### Finding the strain along [11-20] under uniaxial stress that gives Mo2SeS3 (P3m1) the wanted mean nearest-neighbour distance

Question: which strain along [11-20] under uniaxial stress brings the mean nearest-neighbour distance of Mo2SeS3 (P3m1) to 2.4183 Å, within 0.0005 Å? We use PBE+D3(BJ) calculations in VASP to find out. You can run the calculation at 0, +1.2, +2.4 and +3.6 %, but at no other setting.

First we calculate at 0 %. This gives 2.4213 Å. The first setting was at the edge of the range. Its result is too high. The remaining settings all lie on one side of it. Next comes +1.2 %, which gives 2.4181 Å. At +1.2 % we get 2.4181 Å. This meets the target of 2.4183 Å. It took two runs.